## Tuning the maximum zone-centre phonon frequency without LO shift of CaC2 (I4/mmm) by pressure

For CaC2 (I4/mmm), the question was at which pressure its maximum zone-centre phonon frequency without LO shift would equal 1877.6 cm⁻¹, to within 1.0 cm⁻¹. Runs with PBEsol in VASP were made to answer it. Runs could be performed only at 0, 2, 4, 6 and 8 GPa.

The first run, at 4 GPa, gave 1872.6 cm⁻¹. The value was too low. Since one run alone did not show which way to go, a second run followed at 0 GPa, giving 1862.1 cm⁻¹. Drawing a straight line through the last two results placed the target near 5.9 GPa. The closest setting available was 6 GPa, and it gave 1877.4 cm⁻¹. The search was therefore finished, having reached 1877.6 cm⁻¹ within the tolerance.